### Finding the share of Co replaced by Ir at which GaCo (CsCl type) reaches a wanted mean nearest-neighbour distance

At which share of Co replaced by Ir does the mean nearest-neighbour distance of GaCo (CsCl type) reach 2.46 Å, within 0.01 Å? We answer this with r2SCAN calculations in VASP. Runs can be performed at 0, 25, 50, 75 and 100 %, but not at any intermediate setting.

Starting at 50 %, we obtain 2.57 Å.

The value is above the target. A second run at 0 % is needed to find the direction, and gives 2.46 Å. This lies within the tolerance, which completes the search.